**Crystals that contain titanium: locating a crystal with a prescribed density**

Among 12 crystals that contain titanium, the aim was to find one with a density of 8.4 g/cm³ within 0.2 g/cm³. The density was calculated for one candidate at a time with PET-OMat-S in UPET 0.3.1. The mean atomic mass was already known for every candidate and is listed below.

| candidate | structure | mean atomic mass (u) |
|---|---|---|
| TiTaRu2 | P4/mmm | 107.74 |
| TiTaNbCo9 | P4mm | 71.01 |
| TiMn2BiO6 | R3 | 46.27 |
| TiNb2CN2 | P-3m1 | 45.62 |
| ZrTiC2 | P4/mmm | 40.78 |
| Ti3TaMn4 | Fmmm | 68.04 |
| CaTiCo10 | P6/mmm | 56.44 |
| Ti2Mo2CN3 | P3m1 | 42.71 |
| Ti3PtSi3Ge | Pm | 61.95 |
| Ti3CN2 | Immm | 30.60 |
| TiNb4CN4 | R3m | 48.75 |
| Ti4TaNb2Al9 | Pmmm | 50.07 |

Candidates were selected using the trend found earlier for crystals that contain titanium: a higher mean atomic mass mostly came with a higher density. For Ti3CN2, the first crystal calculated, the result was 5.2 g/cm³. The next candidate, Ti3PtSi3Ge, was chosen for its higher mean atomic mass of 61.95 u, because the previous value was too low. It gave 6.4 g/cm³. As the last result was too low, the search moved to a higher mean atomic mass and took TiTaNbCo9 (71.01 u), giving 10.0 g/cm³. The straight line through the previous two results reached the target at a mean atomic mass of about 66.98 u. Among those left, Ti3TaMn4 was nearest, at 68.04 u, and its result was 8.3 g/cm³. This value agreed with the target of 8.4 g/cm³ within the tolerance, and the crystal was taken as the one sought.